Out of 13 crystals that contain arsenic, we want the one with a volume per atom of 30.9 Å³ within 0.5 Å³. The volume per atom comes from PBE calculations in VASP, done candidate by candidate. Each candidate's mean atomic mass is known in advance and given below.

| candidate | structure | mean atomic mass (u) |
|---|---|---|
| Sc7As | P-3m1 | 48.7 |
| CsAs2 | P4/nmm | 94.3 |
| InAs | Fd-3m | 94.9 |
| As2CO3 | P-3m1 | 35.0 |
| RbGaAsO4 | F-43m | 42.0 |
| Hf3As4 | P-43m | 119.3 |
| MoAs3 | Cu3Au type | 80.2 |
| GeAs5 | P4/mmm | 74.5 |
| BiAsSe | Cm | 121.0 |
| CaGaAs | P-6m2 | 61.6 |
| Ba2AsTe | P-6m2 | 119.3 |
| GaAl3As4 | Pmm2 | 56.3 |
| AsP2 | P-4m2 | 45.6 |

For crystals that contain arsenic, earlier results show a volume per atom that is mostly larger where the mean atomic mass is higher. We let this guide which candidate to try.

For InAs, the first candidate, the volume per atom is 22.7 Å³. Too low. The next candidate is BiAsSe, with a higher mean atomic mass of 121.0 u, and it gives 30.7 Å³. That is close enough to 30.9 Å³, and this crystal is the one we were after.